The target is a volume per atom of 24.1 Å³, within 0.6 Å³. The candidates are 10 crystals that contain yttrium. One candidate at a time is calculated with LDA in CP2K.

The mean atomic mass of each candidate is already known. The table lists it.

```
candidate,mean atomic mass (u)
Y2ScCu3O6 (C2/m),42.5
Y4GaSb (R-3m),91.2
YSc2InN4 (R-3m),43.7
YAl2Ga2InN6 (Cm),40.1
YAlInN3 (I4mm),45.5
YGa3 (Cu3Au type),74.5
Y2ScGaN4 (C2/m),43.6
YSc4N5 (R-3m),33.9
YScAs2 (P4/mmm),70.9
YGeSb3Te7 (P3m1),118.3
```

Earlier results for crystals that contain yttrium show a trend. Those with a higher mean atomic mass mostly have a larger volume per atom. This guides the choice of candidate. Candidate one is YAl2Ga2InN6. The calculated value is 12.5 Å³. The target is higher. Hence Y4GaSb is tried, whose mean atomic mass is higher at 91.2 u. Its value is 27.5 Å³. The last two results, joined by a straight line, suggest a mean atomic mass of about 79.6 u. Among those left, YGa3 (74.5 u) is closest, and it gives 18.1 Å³. The search ends without a match. The results so far and the rule that guided the search place the wanted mean atomic mass between 74.5 u and 91.2 u. No untried candidate has a mean atomic mass in that range. The closest result was that of Y4GaSb, at 27.5 Å³.